The longitudinal speed of sound of crystals of four elements and a search for a chosen value

The question here was which of the 14 crystals of four elements reaches a longitudinal speed of sound of 5.212 km/s to within 0.200 km/s. I used PET-OMat-S in UPET and calculated the candidates one after the other. From earlier calculations, I already knew the volume per atom of each candidate. These values are listed here:

```json
[
  {"candidate": "SrTiZnNi2 (Amm2)", "volume per atom (Å³)": 18.84},
  {"candidate": "CdCu2PbTe4 (I-42m)", "volume per atom (Å³)": 31.88},
  {"candidate": "AlGa2SbAs2 (I-4m2)", "volume per atom (Å³)": 25.69},
  {"candidate": "Cs4Cd3PbBr12 (Im-3m)", "volume per atom (Å³)": 37.35},
  {"candidate": "Ta3Nb2VN6 (P31m)", "volume per atom (Å³)": 11.34},
  {"candidate": "CaLiAlAs2 (Pmmm)", "volume per atom (Å³)": 26.94},
  {"candidate": "Ac4CdHgGe2 (R-3m)", "volume per atom (Å³)": 31.50},
  {"candidate": "CoNiRu2Si8 (P2/m)", "volume per atom (Å³)": 14.18},
  {"candidate": "Mg2ScSe3F (P-6m2)", "volume per atom (Å³)": 18.81},
  {"candidate": "Mg4SnSe3S2 (R-3m)", "volume per atom (Å³)": 21.07},
  {"candidate": "ZrNb2IrSi4 (Pm)", "volume per atom (Å³)": 15.70},
  {"candidate": "GaInBiAs (R3m)", "volume per atom (Å³)": 31.55},
  {"candidate": "AlTlAsP (Cc)", "volume per atom (Å³)": 25.64},
  {"candidate": "FeCo3Si3Ge (R3)", "volume per atom (Å³)": 11.28}
]
```

Since earlier results for crystals of four elements show that a larger volume per atom mostly means a lower longitudinal speed of sound, I used the volume per atom to decide where to look next.

My first calculation was for CaLiAlAs2, with a result of 4.326 km/s.

Since the result was below the target, I moved to a smaller volume per atom and tried Mg4SnSe3S2 (21.07 Å³), which gave 5.184 km/s.

So this is the crystal I was searching for, and I stopped at this point.